# Tuning the maximum zone-centre phonon frequency without LO shift of SrCaZr2O6 (Imm2) by pressure

This search looks for the pressure that gives SrCaZr2O6 (Imm2) a maximum zone-centre phonon frequency without LO shift of 825 cm⁻¹, within 5 cm⁻¹. All runs use LDA in VASP. The choice is limited to 0, 5, 10, 15 and 20 GPa. Runs at other settings are not possible.

The first run is at 0 GPa. It gives 800 cm⁻¹. Run one was at an extreme setting. The value was below the target. Only one direction is left to search. 5 GPa was tried next. Result: 826 cm⁻¹. This is close enough. The search is complete after two runs.